To pin down the biaxial strain in its plane at which TlI (single layer) had a maximum zone-centre phonon frequency without LO shift of 95 cm⁻¹, within 1 cm⁻¹, a series of r2SCAN+rVV10 runs was made in VASP 6.6.1. Only a fixed set of settings was available for the simulations: 0, +1.5, +3 and +6 %.

The search began at 0 %, which gave 89 cm⁻¹. An extreme setting opened the search and produced a value below the target. The next step therefore went the only way left, to +3 %, where the result was 95 cm⁻¹. That settled it. The result lay within the tolerance, and two runs had been enough.